I looked for the share of In replaced by Al at which In2AsP (R3m) has a band gap of 0.9 eV, allowing 0.1 eV either way, and used PBE in GPAW for every run. The available settings are 0, 25, 50, 75 and 100 %. No runs are possible between or beyond these values.

The search began at 25 %, with a result of 0.2 eV. The value is too low, and one run alone does not show the direction. A second run at 50 % gave 0.9 eV. Since this lies within the tolerance, no further runs were needed. The search took two runs in total.